### Finding the right biaxial strain in the (100) plane for a chosen strain normal to the plane in VAgSeO5 (Pbcm)

At which biaxial strain in the (100) plane does the strain normal to the plane of VAgSeO5 (Pbcm) reach -1.331 %, to within 0.300 %? Calculations with PBEsol in VASP 6.6.1 can answer that. The search is confined to -1.5, -0.75, +0.75 and +1.5 %, as these are the only settings at which runs can be made.

To begin with, a calculation at +1.5 % yields -2.071 %. The result so far is too low, and physics points the way: a crystal that is stretched in a plane usually gets thinner across it. Moving accordingly to -0.75 % gives 1.397 %. Drawing a straight line through the last two results points to roughly +1.02 %. The closest setting on offer, +0.75 %, yields -1.196 %. With that, the target of -1.331 % is met within the tolerance after three runs.

Here are all of those runs side by side, in the order in which they were carried out.

| strain (%) | normal strain (%) |
|---|---|
| 1.5 | -2.071 |
| -0.75 | 1.397 |
| 0.75 | -1.196 |